At which strain along [010] under uniaxial stress does the minimum direct gap of Cd6TeSe2S3 (Cm) reach 0.477 eV, within 0.007 eV? This is answered with PBE calculations in CP2K 2026.2. Relaxation of the structures had been done with PBEsol in advance. The accessible settings are limited to -0.8, 0, +0.8 and +1.6 %, and no intermediate values can be run.

The first run, at 0 %, gives 0.431 eV. This is too low, and one run does not show which way to go, so a second run is made at +1.6 %. It gives 0.515 eV.

A straight line through the last two runs reaches the target at about +0.88 %. The nearest available setting is +0.8 %, which gives 0.474 eV. That result lies within the tolerance, so the search stops here after three runs.